Search among crystals of space group P3m1 for a crystal with the wanted effective hole mass

The question is which of 10 crystals of space group P3m1 has an effective hole mass of 0.298 mₑ, to within 0.040 mₑ. The effective hole mass is calculated for one candidate at a time with PBEsol in CP2K.

For each candidate, the minimum direct gap from previous calculations is listed below.

| candidate | minimum direct gap (eV) |
|---|---|
| YGa4BN6 | 1.724 |
| ZrSi5C6 | 0.876 |
| AlGaInP3 | 0.975 |
| AuSbO2 | 1.129 |
| SrGeCO | 1.424 |
| SrHfCO | 1.596 |
| Zn3HgS4 | 0.733 |
| YScO3 | 4.026 |
| Al6SbAs3P2 | 0.309 |
| MgZn3Se4 | 1.259 |

Earlier results for crystals of space group P3m1 show that those with a larger minimum direct gap mostly have a larger effective hole mass, which guides the choice here.

1. Starting with ZrSi5C6: 0.520 mₑ.
2. Above target, hence a candidate with a smaller minimum direct gap: Al6SbAs3P2, with 0.309 eV, giving 0.272 mₑ.

This is the crystal we were looking for, so the search stops here.